### Maximum zone-centre phonon frequency without LO shift screening across crystals of space group P-4m2

Question: which of 10 crystals of space group P-4m2 has a maximum zone-centre phonon frequency without LO shift of 231.5 cm⁻¹, within 10.0 cm⁻¹? The maximum zone-centre phonon frequency without LO shift is calculated with PBEsol in the unnamed code, one candidate at a time. The mean nearest-neighbour distance of each candidate, known from earlier calculations, is listed below.

```
candidate    mean nearest-neighbour distance (Å)
Ga2AsN                                      2.13
GeSn2C                                      2.35
Al3CuP2Te2                                  2.44
Ba2CdSe2F2                                  2.64
TiPt2Mo5                                    2.53
YNbO4                                       2.09
ZnCdO2                                      2.03
NbVO4                                       1.96
ZrTiCo2P2                                   2.38
GaIn3Sb2As2                                 2.65
```

Among crystals of space group P-4m2, a larger mean nearest-neighbour distance mostly goes with a lower maximum zone-centre phonon frequency without LO shift, according to earlier results. The choice of the next candidate follows this trend.

Al3CuP2Te2 is taken first. Result: 414.1 cm⁻¹.

Above target, so the next choice is GaIn3Sb2As2, with a larger mean nearest-neighbour distance of 2.65 Å. It yields 226.3 cm⁻¹.

With a deviation from 231.5 cm⁻¹ inside the tolerance, this crystal is the one sought.